# A target c-axis product of resistivity and mean free path among crystals of two elements

Among 14 crystals of two elements, the aim is to find one with a c-axis product of resistivity and mean free path of 53.919 ×10⁻¹⁶ Ω m², within 2.000 ×10⁻¹⁶ Ω m², calculating one candidate at a time with PBEsol in VASP. For each candidate, the volume per atom is already known from earlier calculations and is given in the following table.

```
candidate  structure  volume per atom (Å³)
TiAu          P4/nmm                  16.4
CoRh            R-3m                  12.2
Cu2Pd          P-3m1                  12.6
CuIr2         I4/mcm                  13.5
FeRu         WC type                  11.7
Ge5C            P3m1                  19.1
WGe2          I4/mmm                  14.9
CoIr            R-3m                  12.4
YP         rock salt                  22.0
BaMg4         I4/mmm                  31.0
PtTe2      CdI2 type                  24.3
ZrTi         WC type                  19.7
IrRu          P4/mmm                  13.7
NiPd            R-3m                  12.7
```

Within crystals of two elements, earlier results show that the c-axis product of resistivity and mean free path is mostly larger where the volume per atom is larger. This tendency guides the selection.

1. For NiPd, the first candidate, the c-axis product of resistivity and mean free path comes out as 4.778 ×10⁻¹⁶ Ω m².
2. With the value too low, TiAu follows, having a larger volume per atom of 16.4 Å³. It gives 25.828 ×10⁻¹⁶ Ω m².
3. According to a linear estimate from the last two results, the target lies at a volume per atom of about 21.3 Å³. Among those left, YP is nearest (22.0 Å³) and gives 55.242 ×10⁻¹⁶ Ω m².

Since the result is close enough to the target of 53.919 ×10⁻¹⁶ Ω m², this is the crystal sought, found after three runs.